**Finding a prescribed lattice parameter b within crystals of space group Pm**

Among 15 crystals of space group Pm, we seek one with a lattice parameter b of 4.47 Å (within 0.02 Å). Candidates are calculated singly, with PBE+D3 in CP2K, until one meets this.

The candidates, with their known mean atomic mass, are listed in the following table.

```
candidate,mean atomic mass (u)
Al2Ga2Sb2AsP,67.85
Al3GaSb2As2,68.00
AlGa2InSb2As2,84.33
InBiSb6Te12,129.28
Zn2Cd2SeS3,66.34
Al3Ga3Sb4As2,77.25
SiGeSn2,84.53
Al4Sb2AsP,57.17
Ga2In2AsP3,67.12
Si2Ge3Pb2C,87.56
Ga2In2As3P,78.10
CuAg5Sn2,105.04
AlIn7Sb7As,109.87
Bi3SbTe6,151.43
In4Sb2AsP,101.09
```

The choice is guided by earlier results for crystals of space group Pm, in which those with a higher mean atomic mass mostly have a larger lattice parameter b as well.

First, AlGa2InSb2As2 is calculated, giving 4.28 Å.

That is too low, so the next candidate is a crystal with a higher mean atomic mass: AlIn7Sb7As, whose mean atomic mass is 109.87 u. It gives 4.60 Å.

The last two results, taken on a straight line, point to a mean atomic mass of about 99.49 u. We therefore take In4Sb2AsP, whose mean atomic mass of 101.09 u is nearest, and obtain 4.47 Å.

This is the crystal that was sought, so the search stops after three runs.